Locating a wanted band gap among crystals that contain gallium

Among 11 crystals that contain gallium, which one has a band gap of 0.6 eV to within 0.1 eV? I find out by calculating candidates one by one with WC, in SIESTA. Before these calculations I relaxed the crystal structures with a different method, r2SCAN. Known beforehand is the mean atomic mass of each candidate. It is listed here.

| candidate | mean atomic mass (u) |
|---|---|
| GaIn4Sb2P3 (Imm2) | 86.54 |
| AlGa3Bi2As2 (Cmm2) | 100.49 |
| GaAlN2 (P3m1) | 31.18 |
| ScGaO3 (R-3c) | 32.54 |
| V2GaBiO8 (P-1) | 42.38 |
| Al2Ga3InN6 (Cm) | 38.50 |
| YGaInN3 (Imm2) | 52.58 |
| V2GaC (P6_3/mmc) | 45.90 |
| GaIn4As5 (I-4) | 90.36 |
| AlGaIn2As4 (Cm) | 78.25 |
| GaIn3P4 (R3m) | 67.26 |

In earlier results for crystals that contain gallium, crystals with a higher mean atomic mass mostly had a smaller band gap. I rely on this when picking the next candidate.

For GaIn4As5, the first candidate, the result is 0.0 eV.

To bring the value up I take AlGaIn2As4, whose mean atomic mass of 78.25 u is lower. It yields 0.2 eV.

A linear estimate from the last two results places the target near a mean atomic mass of 54.03 u. The closest remaining candidate is YGaInN3 (52.58 u). It gives 0.6 eV.

With this result the crystal matches the target, and I stop.